### Search among crystals that contain tantalum for a wanted effective hole mass

We searched 11 crystals that contain tantalum for one with an effective hole mass of 1.934 mₑ, within 0.060 mₑ, calculating the effective hole mass of each candidate in turn with PBE in VASP. For each candidate, the band gap was available from previous calculations. These values are listed here.

| candidate | band gap (eV) |
|---|---|
| TaNbV2O10 (Amm2) | 1.48 |
| LuTaSi2O8 (I-4) | 3.40 |
| RbLiTa2O6 (Amm2) | 2.52 |
| TaPb2BiO6 (I4/m) | 1.47 |
| LuScTa2Se8 (Cm) | 0.67 |
| Ta2Sn2Pb4O13 (Imm2) | 1.50 |
| TaNbSe5 (Cm) | 0.50 |
| Ba4TaGaO8 (C2/m) | 3.14 |
| TiTaAlO6 (P4_2nm) | 1.97 |
| LuYTaNbO8 (P2) | 3.57 |
| Ta2O5 (C2/m) | 3.18 |

Earlier results for crystals that contain tantalum showed that those with a larger band gap mostly had a larger effective hole mass, and this guided the choice of candidates. We started with TaNbSe5, which gave 1.141 mₑ. That was too low, so a crystal with a larger band gap came next: Ta2Sn2Pb4O13, whose band gap was 1.50 eV. It gave 1.329 mₑ. The value fell short of the target, so the search turned to a crystal with a larger band gap, RbLiTa2O6 at 2.52 eV. The result was 1.701 mₑ. Since the value was too low, the next candidate had a larger band gap. This was Ta2O5, with a band gap of 3.18 eV, and it gave 1.299 mₑ. Ta2O5 did not follow the rule of thumb, and its result ended further from the target. The band gap therefore did not fully decide the outcome, and we carried on. Because the last result was too low, LuYTaNbO8, with a larger band gap of 3.57 eV, was calculated next and gave 1.890 mₑ. That result matched 1.934 mₑ within the tolerance, so the search stopped after five runs.